Finding a crystal with a given effective hole mass among crystals that contain indium

Here is our question. Which of 14 crystals that contain indium has an effective hole mass of 1.71 mₑ, within 0.08 mₑ? We calculate the effective hole mass for one candidate at a time, using PBEsol in GPAW 26.7.0. Before we start, let us look at what is known. Earlier calculations provide the minimum direct gap of each candidate. The table lists them.

```
candidate,minimum direct gap (eV)
ScAlInN3 (P3m1),2.2
Al2In4As3P3 (Pmm2),0.7
ScInN2 (R-3m),2.5
InTlB2O6 (R-3),2.3
ScAl2InO6 (R3),3.5
InAg7S4 (C2/m),0.9
RbInS2 (I-42d),1.9
MgTiIn2S6 (R3),1.1
Al2InAs3 (Cm),1.0
Sc2AlInO6 (R3),3.6
Rb2KInF6 (Fm-3m),5.5
MgGaInTe4 (I-4),1.2
YAl2InN4 (P2/m),1.5
In4TeSeS2 (Pm),1.1
```

For crystals that contain indium, a larger minimum direct gap mostly goes with a larger effective hole mass. Earlier results show this. It helps us pick the next candidate. The search starts at MgGaInTe4. There the effective hole mass is 0.24 mₑ. The result is below what we want. We turn to Sc2AlInO6, which has a larger minimum direct gap of 3.6 eV. Its calculation gives 1.73 mₑ. This crystal is the one we wanted. The search ends after two runs.